We have been determining, by calculation with LDA in SIESTA, which share of Mo replaced by W gives NbMo3Se8 (Pmm2) a lattice parameter b of 12.564 Å to within 0.002 Å. The set of settings we were able to run comprises 0, 33.3, 66.7 and 100 % and nothing else.

A first run at 0 % yielded 12.551 Å.

Since the first result was too low and had come from a setting at the edge of the range, every remaining candidate lay on a single side of it. The search moved to 33.3 %, and this run gave 12.564 Å.

The result matches the target of 12.564 Å within the tolerance, and with two runs made the search was finished.